At which pressure does the lattice parameter c of Sr2ZrSnO6 (P4/mmm) reach 4.1005 Å, within 0.0040 Å? Rigid-ion Morse calculations in LAMMPS 22 Jul 2025 answer this. Only the settings 0, 3, 6, 9 and 12 GPa can be computed.

The first run, at 12 GPa, gives 4.0443 Å. It is known that pressure usually shortens the lattice parameters. The value so far is too low, so the search continues with 6 GPa, which yields 4.0819 Å.

By a linear estimate the target lies at about 3.0 GPa. The run at 3 GPa, the nearest setting, gives 4.1026 Å. With 4.1026 Å at 3 GPa, the target is met after three runs.